## Which of the crystals that contain titanium has the wanted shear modulus?

This example searches 15 crystals that contain titanium for a shear modulus of 48.3 GPa, within 5.0 GPa. Using UPET 0.3.1 with PET-OMAD-S, we calculate the candidates one by one. Earlier calculations already give the formation energy of each candidate, as listed in the table below.

<table>
<tr><th>candidate</th><th>formation energy (eV/atom)</th></tr>
<tr><td>TiNbSiC (R3m)</td><td>-0.7023</td></tr>
<tr><td>TiC (zinc blende)</td><td>-0.1169</td></tr>
<tr><td>TiAlWMo (F-43m)</td><td>-0.0983</td></tr>
<tr><td>ZrTiC2 (P-6m2)</td><td>-0.7716</td></tr>
<tr><td>TiSn3TeSe3S4 (Cm)</td><td>-0.5398</td></tr>
<tr><td>Ti2Ag (I4/mmm)</td><td>-0.0771</td></tr>
<tr><td>ZrTi2C3 (Immm)</td><td>-0.8648</td></tr>
<tr><td>HfTi7N8 (P2/m)</td><td>-1.9492</td></tr>
<tr><td>TiTaSi2Ge2 (C2)</td><td>-0.5108</td></tr>
<tr><td>HfTi2CN2 (P3m1)</td><td>-1.6309</td></tr>
<tr><td>Ti2CdSi (I4/mmm)</td><td>-0.3162</td></tr>
<tr><td>Ti3AlN4 (Pm-3m)</td><td>-1.7262</td></tr>
<tr><td>ZrHfTi2Si4Ge4 (C222)</td><td>-0.5637</td></tr>
<tr><td>TiVGe4 (F222)</td><td>-0.3848</td></tr>
<tr><td>TiTa2Nb2N5 (I4/mmm)</td><td>-1.3270</td></tr>
</table>

Among crystals that contain titanium, earlier results show a general pattern: where the formation energy is higher, the shear modulus is mostly lower. This helps guide the search.

First we calculate TiAlWMo and obtain 32.8 GPa. That is too low, so the next candidate should have a lower formation energy: Ti2CdSi, at -0.3162 eV/atom. It gives 51.8 GPa. This matches the target within the tolerance, so this crystal is the one we were looking for.